The aim is to identify the strain along [0001] under uniaxial stress for which the transverse strain of KAgMo2C2 (P-6m2) equals 0.236 % to within 0.030 %. This is addressed by calculations with SevenNet at the SevenNet-l3i5 level. Runs are possible at -1.5, -0.75, +0.75 and +1.5 % only, and no other settings were considered.

Starting at -1.5 %, the calculation yields 0.328 %. The last value was found to be too high. This points to the side of +0.75 %, because a crystal that is stretched in one direction usually shrinks across it, and a value of -0.135 % was obtained with that setting.

Assuming a linear dependence between the last two points, the target would be reached at about -1.05 %. At -0.75 %, the nearest setting available, 0.160 % is obtained. No setting was found within the tolerance. The target, 0.236 %, falls between the values for the neighbouring settings -1.5 % and -0.75 %, of which -0.75 % comes closest with 0.160 %. A straight line between them gives the target at approximately -1.09 %.